Exercise: choosing from crystals that contain magnesium by minimum direct gap

The target was a minimum direct gap of 2.82 eV, with a tolerance of 0.06 eV, and the candidates were 10 crystals that contain magnesium. Each run used PBE+D3 in VASP and covered a single candidate.

Each candidate's volume per atom had been calculated earlier. The values were as follows.

```
candidate     structure  volume per atom (Å³)
Mg3P2             Pn-3m                 21.04
CaMgAsI            Pmm2                 35.78
Mg3Cd3Se5S         P3m1                 26.67
Mg3ZnS4            Cmmm                 17.19
MgF2           fluorite                 10.19
MgHgTeSe           Pmm2                 30.70
MgZn2O3          P6_3mc                 12.15
MgSe        zinc blende                 25.89
MgSiN2              R3m                 10.86
MgTe           wurtzite                 33.19
```

Earlier data on crystals that contain magnesium showed a larger volume per atom mostly paired with a smaller minimum direct gap. The next candidate was chosen with this in mind. The first candidate was MgHgTeSe, whose minimum direct gap came out as 0.48 eV. Since the value was below the target, the search moved to a smaller volume per atom with Mg3P2, at 21.04 Å³, which gave 1.20 eV. The last value fell short of the target, so MgSiN2, with its smaller volume per atom of 10.86 Å³, was calculated next, giving 1.56 eV. The value lay below the target, so the search moved to a smaller volume per atom. For MgF2, with 10.19 Å³, the calculation gave 6.94 eV. After four runs, the search was stopped. The results gathered and the guiding rule placed the volume per atom of the wanted crystal between 10.19 Å³ and 10.86 Å³, but no remaining candidate had a value there. Of the crystals computed, MgSiN2 came closest, with 1.56 eV.